**Screening crystals that contain cadmium by formation energy**

Among 11 crystals that contain cadmium, find one with a formation energy of -0.587 eV/atom to within 0.040 eV/atom. Each candidate needs its own PBEsol calculation in the unnamed plane-wave code.

The table shows the volume per atom for every candidate, taken from earlier calculations.

| candidate | volume per atom (Å³) |
|---|---|
| Zn5Cd2GeO8 (P3m1) | 13.222 |
| Sr2CdWO6 (Fm-3m) | 13.782 |
| Cd2HgS3 (P3m1) | 24.914 |
| La2CdNiSb4 (P-4m2) | 24.951 |
| CaMg2ZnCd2Se6 (Cm) | 27.390 |
| Zn5Cd2Te6S (R3m) | 28.309 |
| Cd2SiSnO6 (Fm-3m) | 10.826 |
| Mg3ZnCd2Te6 (P31m) | 32.653 |
| Mg2Cd2HgTe5 (C2) | 33.889 |
| Mg2Cd3Sn3O8 (C2) | 14.728 |
| SrCaCd4As4 (C2/m) | 24.235 |

We use a rule from earlier results for crystals that contain cadmium. A larger volume per atom usually comes with a higher formation energy. This guides the choice.

1. Start with Cd2HgS3. The calculated formation energy is -0.494 eV/atom.
2. The result is above the target. We move to SrCaCd4As4, with a smaller volume per atom of 24.235 Å³. Its result is -0.604 eV/atom.

This is the crystal we were looking for.